At which pressure does AlCuPt (I4mm) reach a Fermi velocity of 8.33 ×10⁵ m/s, within 0.01 ×10⁵ m/s? We determine this by PBEsol calculations with GPAW 26.7.0. Each run must use one of the settings 0, 3, 6 and 9 GPa. Other settings are not available.

At 0 GPa, the first calculation gives 8.48 ×10⁵ m/s. The first run used a setting at one end of the available range, and its result came out too high. Only settings on one side are left to try, so the next run uses 3 GPa. It gives 8.42 ×10⁵ m/s. Since the last step moved toward the target but fell short, we continue in the same direction to 6 GPa, which yields 8.33 ×10⁵ m/s. The target is reached within the tolerance after three runs, and the search is complete.